Sought here is the share of Ga replaced by In that gives AlGa3Sb4 (Cm) a transverse speed of sound of 2.38 km/s within 0.02 km/s. The values come from PBE in the unnamed plane-wave code. At settings other than 0, 33.3, 66.7 and 100 %, no runs can be done.

With 33.3 % as the starting point, the value is 2.24 km/s. Since the value is too low and a single run cannot tell the direction, 100 % is tried next, giving 2.03 km/s. Wrong direction. Turning to the other side, a run at 0 % gives 2.38 km/s. The target of 2.38 km/s is met within the tolerance, and the search is complete after three runs.

Below, the runs appear in the sequence in which they were carried out.

```
share replaced (%)	transverse speed of sound (km/s)
33.3	2.24
100	2.03
0	2.38
```